What we want is the strain along [0001] under uniaxial stress at which Ni2Ir3RuSi3 (P3m1) has a volume per atom of 13.97 Å³, give or take 0.01 Å³. To find it, we run PBEsol calculations in VASP 6.6.1. Here the choice is fixed in advance: a run is possible at -3, -2, -1 and 0 % and at no other setting.

We start at 0 % and get 14.07 Å³. So far the result is too high. We know that stretching a crystal usually gives it more volume. That points us to −1 %, which comes out at 14.02 Å³. If the change were linear, the target would be at about −2.0 %. Nearest to that is −2 %, and the run there gives 13.97 Å³. Close enough to 13.97 Å³, and the search ends after three runs.